## Which of the crystals with the spinel structure that contain oxygen has the wanted band gap

The question is which of 9 crystals with the spinel structure that contain oxygen has a band gap of 4.11 eV, within 0.20 eV. I calculated the band gap with AM05 in SIESTA, one candidate at a time. These are the mean nearest-neighbour distance values from earlier calculations, one per candidate:

```
candidate	mean nearest-neighbour distance (Å)
MgIn2O4	2.0978
LiTi2O4	1.9954
Mg2SnO4	2.0272
NaTi2O4	2.0301
CdAl2O4	1.9751
ZnIn2O4	2.0795
Na2MoO4	1.9650
ZnAl2O4	1.9278
Li2MoO4	1.8883
```

The earlier results for crystals with the spinel structure that contain oxygen point to a trend: a larger mean nearest-neighbour distance mostly goes along with a smaller band gap. That's what guides the choice here.

The first candidate is CdAl2O4, and its band gap comes out at 2.75 eV.

Too low. Moving to a smaller mean nearest-neighbour distance, the next candidate is ZnAl2O4 (1.9278 Å), which gives 4.06 eV.

This one meets the target of 4.11 eV, so the search ends here after two runs.